# Screening crystals that contain indium for a chosen minimum direct gap

In this section I try to find which of 10 crystals that contain indium has a minimum direct gap of 2.195 eV to within 0.080 eV, calculating the minimum direct gap of one candidate after another with PBE+D3 in CP2K. The crystal structures used here had already been relaxed with PBE before these calculations were carried out. The table below lists the known mean atomic mass of all the candidates.

| candidate | structure | mean atomic mass (u) |
|---|---|---|
| AlGa4In3P8 | Pm | 56 |
| AlInO3 | R3c | 38 |
| GaInS3 | Cm | 56 |
| Al2GaInO6 | Cm | 33 |
| In2S3 | R-3c | 65 |
| LiInO2 | R-3m | 38 |
| AlGaIn2O6 | Cm | 42 |
| AlGaIn2Se6 | Cm | 80 |
| Al2Ga2InSb5 | Imm2 | 92 |
| AlGaIn2S6 | Cm | 52 |

Previous results for crystals that contain indium reveal a tendency for a higher mean atomic mass to accompany a smaller minimum direct gap, and the candidates were chosen with this in mind.

I started with AlGaIn2O6, and its minimum direct gap comes out as 1.347 eV.

Since the result is too low, I chose a crystal with a lower mean atomic mass next, namely Al2GaInO6 (33 u), and it gives 2.177 eV.

As this falls within the allowed deviation from 2.195 eV, this crystal is the one that was sought, and the search stopped here.